The task is to find the strain along [11-20] under uniaxial stress at which GaS (P6_3/mmc) has a minimum direct gap of 2.09 eV, to within 0.02 eV. The minimum direct gap is calculated with r2SCAN+D3(BJ) in GPAW 26.7.0. Calculations can only be carried out at the following settings: 0, +1, +2 and +3 %.

The first run, at 0 %, gives 2.19 eV.

Next comes +1 %, which gives 2.08 eV. It is chosen because the first run, made at the extreme setting, gave a value that was too high, so only settings on the opposite side are left to try.

This is within the tolerance of the target, so the search ends here.

For exactly 2.09 eV, interpolation between the runs gives a setting of about +0.91 %.